# SiGe3O8 (Immm): finding the biaxial strain in the (001) plane for a given band gap

Search for the biaxial strain in the (001) plane that brings the band gap of SiGe3O8 (Immm) to 1.9 eV, within 0.1 eV. The values are calculated with PBEsol in VASP 6.6.1. Runs can be made only at -3, -1.5, 0 and +1.5 %. Settings in between cannot be run.

The first run is at 0 %. It gives 2.3 eV. This is too high. One run does not show the direction. A second run at +1.5 % gives 1.9 eV. That meets the tolerance, and the search stops after two runs.